Target for Zr7HfN8 (C2/m): a density of states near the Fermi level of 0.32 states/eV per atom, within 0.01 states/eV per atom. I vary the share of N replaced by C and calculate each setting with PBEsol in Quantum ESPRESSO. I can only run the calculations at 0, 37.5, 62.5, 75 and 100 %.

Starting point: 37.5 %, giving 0.26 states/eV per atom. This falls short of the target. I do not yet know the direction, so the second run is at 62.5 %. Result: 0.23 states/eV per atom.

The last step went the wrong way. At 0 %, on the opposite side, I get 0.32 states/eV per atom. That is within the tolerance, so I stop here after three runs.